**Determination of the strain along [0001] under uniaxial stress required for a target minimum direct gap in Y2SeO2 (P-3m1)**

For Y2SeO2 (P-3m1), the strain along [0001] under uniaxial stress required to bring the minimum direct gap to 2.614 eV, within 0.010 eV, was established by a series of PBEsol calculations with SIESTA. No runs are possible at settings other than -2, -1, 0, +1 and +2 %.

The first calculation, performed at 0 %, yielded 2.557 eV. The first result is below the target, so a second point at -1 % was calculated to find the direction of change. A value of 2.617 eV was obtained.

This result agrees with the target within the tolerance, so that no further runs were required. Exactly 2.614 eV would be reached at approximately -0.95 %, as estimated by interpolation between the runs.